**HfSnSe2S2 (P3m1): setting the minimum direct gap by adjusting the biaxial strain in the (0001) plane**

The question was at which biaxial strain in the (0001) plane the minimum direct gap of HfSnSe2S2 (P3m1) reaches 1.707 eV, to within 0.007 eV. I've tried to answer it with HSE06@PBE calculations in GPAW. Bear in mind that the structures were relaxed with a different method, rev-vdW-DF2, before these runs. The set-up only allows runs at -1, 0, +1 and +2 %, so I can't check any intermediate values.

To begin with I did a run at 0 % and got 1.669 eV.

That is below the target. To see which way the value moves, a second run was needed, and at +1 % it gave 1.624 eV.

Drawing a straight line through the last two results gives about -0.8 % for the target. The closest setting I could use was -1 %, and there the result was 1.710 eV.

That falls within the tolerance, so no further runs were needed.